Exercise: the biaxial strain in the (001) plane that gives BN (zinc blende) a chosen mean nearest-neighbour distance

Problem: for BN (zinc blende), which biaxial strain in the (001) plane brings the mean nearest-neighbour distance to 1.5519 Å within 0.0020 Å? Each trial is a GFN1-xTB calculation in tblite. The search is restricted to -1.5, 0, +1.5 and +3 %, since no other settings can be run.

A first run at 0 % yields 1.5640 Å. The value is too high. We know that stretching a crystal usually moves its atoms apart, so -1.5 % is the setting to try, and it yields 1.5528 Å. This lies within the tolerance, so the search ends after two runs.